The aim is to find, among 15 crystals of two elements, a crystal whose density is 2.418 g/cm³ within 0.400 g/cm³. Each candidate is calculated in turn with PBE in the unnamed code. For all candidates, the mean atomic mass is known in advance, as listed below.

| candidate | mean atomic mass (u) |
|---|---|
| Bi2Se5 (P-3m1) | 116.1 |
| SrCl2 (fluorite) | 52.8 |
| LiSb2 (I4/mmm) | 83.5 |
| Fe2I (P6/mmm) | 79.5 |
| Ta2As3 (P-3m1) | 117.3 |
| GaGe (zinc blende) | 71.2 |
| Mg5Te2 (P6/mmm) | 53.8 |
| SiGe7 (P6_3mc) | 67.1 |
| CsIr2 (cubic Laves) | 172.5 |
| Ga2Si (P6/mmm) | 55.8 |
| In3As (P6_3/mmc) | 104.8 |
| Mg2O (cubic Laves) | 21.5 |
| BiH4 (P6/mmm) | 42.6 |
| Ti3Ta5 (P4/mmm) | 131.0 |
| Si5O (P6/mmm) | 26.1 |

Earlier results for crystals of two elements show that those with a higher mean atomic mass mostly have a higher density. This guides the choice among the candidates.

Candidate 1 is GaGe. Its density is 4.834 g/cm³.

This result is too high, so the next candidate should have a lower mean atomic mass. It is BiH4, with a mean atomic mass of 42.6 u, and gives 6.478 g/cm³.

Contrary to the expected trend, BiH4 lies further from the target. The mean atomic mass alone does not decide the outcome. Since the value is too high, Mg2O is taken next for its lower mean atomic mass of 21.5 u. The result is 2.039 g/cm³.

This crystal is the one that was sought. Its value matches the target of 2.418 g/cm³ within the tolerance.